The search covers 10 crystals with the cubic Laves structure, with the goal of a maximum zone-centre phonon frequency without LO shift of 237.3 cm⁻¹ within 5.0 cm⁻¹. One candidate at a time is calculated with r2SCAN, run in GPAW.

The table below gives the volume per atom of each candidate, taken from earlier calculations.

| candidate | volume per atom (Å³) |
|---|---|
| YSn2 | 27.107 |
| ZrCo2 | 13.400 |
| CdPd2 | 17.231 |
| NaCu2 | 15.333 |
| NaPt2 | 17.714 |
| ZrZn2 | 16.508 |
| TaV2 | 15.061 |
| SrRh2 | 19.180 |
| Au2Pb | 21.894 |
| CaPt2 | 18.779 |

Among crystals with the cubic Laves structure, a larger volume per atom has mostly gone together with a lower maximum zone-centre phonon frequency without LO shift in earlier results, and the search uses this as a guide.

Starting with ZrZn2, we obtain 267.6 cm⁻¹. As the result exceeds the target, we turn to a crystal with a larger volume per atom, namely CaPt2 (18.779 Å³), which yields 216.8 cm⁻¹. A straight line through the last two results puts the target at a volume per atom of about 17.863 Å³. Of the candidates left, NaPt2 (17.714 Å³) comes nearest, and it gave 238.2 cm⁻¹. Its result matches the target of 237.3 cm⁻¹ within the tolerance, so the search stops after three runs with this crystal.